# Finding the pressure that gives Mg2SiGeN4 (I-4) a chosen lattice parameter a

For Mg2SiGeN4 (I-4), we search for the pressure that gives a lattice parameter a of 4.646 Å within 0.003 Å. The calculations use PBE in GPAW 26.7.0. The available settings are 0, 2.5, 5 and 10 GPa, and no others.

At 0 GPa, the first run yields 4.681 Å.

So far the result is too high, and pressure usually shortens the lattice parameters. The search therefore continues with 5 GPa and obtains 4.647 Å.

This lies within the tolerance of the target, so the search ends.